## Locating a crystal with a chosen maximum zone-centre phonon frequency without LO shift among crystals that contain gold

Among 11 crystals that contain gold, we seek one whose maximum zone-centre phonon frequency without LO shift equals 2361.32 cm⁻¹ within 30.00 cm⁻¹. The maximum zone-centre phonon frequency without LO shift is computed with PET-MAD-S 1.6+D3(BJ) in UPET 0.3.1, for a single candidate per run. Previous calculations provide the mean nearest-neighbour distance of all candidates, and we summarise them in the table that follows.

```
candidate  structure  mean nearest-neighbour distance (Å)
ScAuCl4         C2/m                                 2.52
AuC2N3          Cmcm                                 1.31
AuAsF4          Cmmm                                 2.10
AuSbF4          Cmmm                                 2.22
V2AuSbO7          C2                                 1.76
AuSbS3          C2/c                                 2.43
ScAuF4          Cmmm                                 2.08
GaInAu2S4      I-42m                                 2.37
AuBiCl4         C2/m                                 2.71
GaAuF4          Cmmm                                 1.97
AlAuF4          Cmmm                                 1.90
```

Among crystals that contain gold, a larger mean nearest-neighbour distance mostly goes with a lower maximum zone-centre phonon frequency without LO shift, as earlier results show. We use this to choose which candidate to calculate. For GaAuF4, the first candidate, the maximum zone-centre phonon frequency without LO shift is 572.89 cm⁻¹. That is too low, so a crystal with a smaller mean nearest-neighbour distance is next: AuC2N3, with a mean nearest-neighbour distance of 1.31 Å. It gives 2373.47 cm⁻¹. This crystal is therefore the one we were looking for, and the search ends after two runs.